This record covers a search among 11 crystals that contain indium for a mean nearest-neighbour distance of 2.844 Å within 0.030 Å. The mean nearest-neighbour distance of each candidate was calculated individually, using LDA in GPAW 26.7.0.

The mean atomic mass was known for each candidate in advance:

```
candidate              mean atomic mass (u)
LiInO2 (P4_12_12)                     38.44
YInAg2Au2 (Imm2)                     135.57
GaInS2 (P-6m2)                        62.17
In2SiGeO7 (Cm)                        40.21
AlIn3B2As6 (Cm)                       70.22
AlGaIn2Sb2As2 (Pmm2)                  89.96
Al2In4B2Sb3As5 (Amm2)                 79.67
In2AsP (I-42d)                        83.88
InAuTe2 (P-6m2)                      141.75
MgInNi2 (Heusler)                     64.13
CuInS2 (P-4m2)                        60.62
```

Previous results for crystals that contain indium had shown that a higher mean atomic mass was mostly accompanied by a larger mean nearest-neighbour distance, and the next pick was based on this. Run one was done for In2AsP and gave 2.542 Å. Too low. The next candidate, YInAg2Au2, had a higher mean atomic mass (135.57 u) and gave 2.848 Å. This crystal matched the requirement, and the search ended after two runs.